This search looks for the biaxial strain in the (001) plane that brings the density of SrScSi2Sn2 (Amm2) to 5.003 g/cm³. A deviation of up to 0.004 g/cm³ is accepted. All runs use PET-OMat-S in UPET 0.3.1. The set of possible settings was limited to -1.5, -1, -0.5 and 0 %.

Run one is at -1.5 %, with a result of 5.031 g/cm³. The result so far is too high. It is known that stretching a crystal usually lowers its density. The next run therefore uses -0.5 %. It gives 4.977 g/cm³. By a linear estimate, the target lies at roughly -0.98 %. The run is made at -1 %, the nearest available setting. It returns 5.005 g/cm³. The result is within the tolerance. No further runs are needed.